We determine the strain along [001] under uniaxial stress at which the minimum direct gap of HfC (zinc blende) reaches 1.148 eV, within 0.006 eV, using GLLB-SC calculations in GPAW 26.7.0. Structural relaxation had been carried out with PBEsol before the present calculations. Calculations are available only at -1.5, 0, +1.5 and +3 %.

At +1.5 %, the first calculation yields 1.105 eV.

Since the result falls short of the target and the direction of change is not yet known, a second run follows at 0 %, yielding 1.134 eV.

The change went the right way but fell short. Continuing to -1.5 % gives 1.148 eV.

This result lies within the tolerance, which ends the search after three runs.

The table below lists every run described above, in chronological order.

\begin{tabular}{lr}
\hline
strain (\%) & minimum direct gap (eV) \\
\hline
1.5 & 1.105 \\
0 & 1.134 \\
-1.5 & 1.148 \\
\hline
\end{tabular}